Goal: a minimum direct gap of 1.9 eV, within 0.1 eV. Candidates: 14 crystals that contain cadmium. Method: HSE06@PBE in GPAW 26.7.0, one candidate per run. These calculations start from structures relaxed with PBEsol. The mean atomic mass is already known for each candidate. The table lists it.

| candidate | structure | mean atomic mass (u) |
|---|---|---|
| Al2CdTe2Se2 | C2 | 83 |
| CaCd2As2 | P-3m1 | 83 |
| ZnCd5TeSe5 | Cm | 96 |
| ZnCdSi2O6 | R3 | 33 |
| MgZnCd2S4 | Cm | 55 |
| Cd4Pb2SeS5 | P3m1 | 92 |
| Zn3Cd3SeS5 | Cm | 64 |
| MgCd3O4 | P3m1 | 53 |
| Lu2CdS4 | spinel | 84 |
| ZnBe2Cd3Se6 | P1 | 75 |
| MgCd2Se3 | P3m1 | 81 |
| Cd3Br2Cl2F2 | Fmmm | 67 |
| ZnCdSi2Se6 | R3 | 71 |
| CdMoSiO6 | P312 | 37 |

Earlier results for crystals that contain cadmium give a useful rule. A higher mean atomic mass mostly comes with a smaller minimum direct gap. So the mean atomic mass guides the choice.

First candidate: ZnCd5TeSe5. Result: 1.2 eV. Too low. We move to a lower mean atomic mass and pick Lu2CdS4, whose mean atomic mass is 84 u. This gives 2.1 eV. Too high. We move to a higher mean atomic mass and pick Cd4Pb2SeS5, whose mean atomic mass is 92 u. This gives 2.0 eV. So this is the crystal we were looking for.